### Searching crystals of space group C2/c for a wanted minimum direct gap

The task is to find, among 8 crystals of space group C2/c, a crystal whose minimum direct gap is 2.94 eV to within 0.07 eV. The minimum direct gap is computed with r2SCAN+rVV10 in the unnamed plane-wave code, one crystal after another.

The table below lists the volume per atom for each candidate, taken from earlier calculations.

```
candidate  volume per atom (Å³)
ZnWO4                     11.77
CaMgSi2O6                 10.87
CaCdSi2O6                 12.03
SbO2                      12.66
ZnMoO4                    11.68
FeC5O5                    14.72
CaZnSi2O6                 10.97
YTaO4                     12.14
```

In earlier work on crystals of space group C2/c, crystals with a larger volume per atom mostly had a smaller minimum direct gap. We rely on this trend, within crystals of space group C2/c, to pick the next candidate.

Our first candidate, CaZnSi2O6, gives 5.05 eV. That is too high, so the next candidate has a larger volume per atom: SbO2, with 12.66 Å³. It gives 2.96 eV. That makes it the crystal we set out to find.